**Search for a given maximum zone-centre phonon frequency without LO shift among crystals that contain indium**

Which of 10 crystals that contain indium has a maximum zone-centre phonon frequency without LO shift of 200 cm⁻¹, within 10 cm⁻¹? Candidates are calculated one after another with MACE-MPA-0 in MACE.

From earlier calculations, the mean nearest-neighbour distance of every candidate is already known:

| candidate | structure | mean nearest-neighbour distance (Å) |
|---|---|---|
| In3AgAu | C2 | 2.8814 |
| GaIn3Cu4O8 | P-3m1 | 1.9357 |
| AlGaIn2Se6 | Cm | 2.5572 |
| Al4GaIn2P7 | Imm2 | 2.4090 |
| In3AsP2 | Cm | 2.5971 |
| InCuSnO4 | Pmc2_1 | 2.1195 |
| In4SbAs3 | P-43m | 2.7172 |
| GaInCd4O6 | P2/m | 2.2291 |
| YInO3 | R3c | 2.1818 |
| InNiCu2 | F-43m | 2.6222 |

Earlier results for crystals that contain indium show that those with a larger mean nearest-neighbour distance mostly have a lower maximum zone-centre phonon frequency without LO shift. This guides the choice among the candidates.

A first calculation, for Al4GaIn2P7, yields 430 cm⁻¹. Too high a value calls for a larger mean nearest-neighbour distance. The candidate In4SbAs3, with 2.7172 Å, is calculated next and gives 198 cm⁻¹. Here the crystal that was looked for is found, and no further candidates are needed.